## Finding the thickness of a film with (001) faces that gives NaIO4 (I4_1/a) a chosen band gap

The band gap of NaIO4 (I4_1/a) is to be brought to 2.630 eV, within 0.020 eV, by a suitable choice of thickness of a film with (001) faces. The calculations use SCAN in VASP. The calculations start from structures that had been relaxed beforehand with r2SCAN. The choice is limited to 5.9, 8.8, 11.7 and 14.7 Å, since these are the only settings at which runs can be made.

Starting at 5.9 Å, the calculation gives 2.945 eV.

The search began at the edge of the available settings, where the result came out too high. This leaves one direction open, and the run with 11.7 Å gives 2.626 eV. The result lies within the tolerance, and the search stops here.